# Dependence of the band gap of PtSnS4 (single layer) on the biaxial strain in its plane

The question is at which biaxial strain in its plane the band gap of PtSnS4 (single layer) reaches 1.234 eV, within 0.008 eV. Calculations with PBEsol in GPAW 26.7.0 provide the answer. Calculations are available only at 0, +1.2, +2.4 and +3.6 %, so the search is confined to these settings.

Starting at 0 %, the calculation gives 1.180 eV. With the first run placed at one end of the range of settings and its result too low, the remaining candidates all lay on one side, and the following run, at +2.4 %, gave 1.288 eV. According to a linear estimate from the last two runs, the target lies near +1.2 %. At +1.2 %, the nearest setting available, the calculation yields 1.237 eV. This is close enough to the target of 1.234 eV, and the search ended after three runs.